Which biaxial strain in the (001) plane gives Rb2K3Cl5 (C2/m) a band gap of 4.85 eV, within 0.01 eV? Runs with PBEsol in GPAW 26.7.0 settle the question. Calculations are available only at the following settings: -2, -1, 0, +1 and +2 %.

A first run is made at 0 %. It gives 4.97 eV.

This is too high, and one run does not show which way to go. A second run at -1 % gives 5.00 eV.

The change moved away from the target. A run on the other side, at +1 %, gives 4.91 eV.

Drawing a straight line through the last two results puts the target near +2.3 %. At +2 %, the nearest setting, the value is 4.85 eV.

The target of 4.85 eV is thus met within the tolerance, and the search stops here.